A substitution energy of 1.180 eV, within 0.200 eV, is the target of this search among 12 germanium-doped crystals. For each candidate, the substitution energy is obtained from a separate PET-OMat-S calculation in UPET 0.3.1.

Below, each candidate is listed with its change in volume per atom from earlier calculations.

| candidate | crystal structure | defect | change in volume (%) |
|---|---|---|---|
| Al2Ga4As3P3 | P3m1 | Ge-doped, cell of 36 atoms | 0.9 |
| Cr3Si | Pm-3n | Ge-doped, cell of 32 atoms | 0.6 |
| GaAlAs2 | I-4m2 | Ge-doped, cell of 32 atoms | 0.3 |
| ThAl2 | cubic Laves | Ge-doped, cell of 24 atoms | −0.3 |
| CoNiSi4 | P4/mmm | Ge-doped, −1% biaxial strain in the (001) plane, cell of 24 atoms | 0.9 |
| MnAl | P4/mmm | Ge-doped, cell of 32 atoms | −0.2 |
| TiNbAl6 | C2/m | Ge-doped, cell of 24 atoms | −0.1 |
| RbKAl2F8 | Cmmm | Ge-doped, cell of 24 atoms | 4.5 |
| Sn | diamond | Ge-doped, cell of 32 atoms | −1.2 |
| Al2PN | R3m | Ge-doped, cell of 28 atoms | 0.1 |
| InBP2 | R3m | Ge-doped, cell of 28 atoms | −1.7 |
| AlCuO2 | R-3m | Ge-doped, cell of 28 atoms | 1.5 |

Candidates are selected using a trend found in earlier results for germanium-doped crystals: those with a larger change in volume per atom mostly have a higher substitution energy.

The first candidate is Ge-doped Al2Ga4As3P3, for which a substitution energy of 1.470 eV is obtained. A smaller change in volume per atom is sought in the next candidate because the last result lies above the target. This leads to Ge-doped GaAlAs2, with 0.3 %, which gives 1.257 eV. The target is thereby met within the tolerance, and this crystal is taken as the one looked for.